We want to find the biaxial strain in the (110) plane at which Mo2N (I4_1/amd) has a density of 9.22 g/cm³, with a tolerance of 0.02 g/cm³. To do this, we run PBE calculations in Quantum ESPRESSO 7.5 at several settings. The available settings are -1, 0, +1 and +2 %. Any answer therefore has to be one of these values.

A first run at 0 % returns 9.44 g/cm³. The result so far is too high. Since stretching a crystal usually lowers its density, the next setting should lie on the side that corrects this, so we ran +2 %, which gave 9.22 g/cm³. This meets the target within the tolerance, and the search stops here. All together, two runs were made.